# Finding the strain along [11-20] under uniaxial stress at which GaSe (P6_3mc) reaches a target volume per atom

Target: a volume per atom of 25.10 Å³ (tolerance 0.01 Å³) for GaSe (P6_3mc), to be reached by adjusting the strain along [11-20] under uniaxial stress. Method rev-vdW-DF2, code VASP. The available settings are -0.5, 0, +0.5 and +1 %, and runs at any other setting are not possible.

The search begins at 0 %, which gives 24.96 Å³.

The search moves to +1 %, because the value is too low and stretching a crystal usually gives it more volume. At +1 % the result is 25.10 Å³.

This matches the target within tolerance. Two runs in total.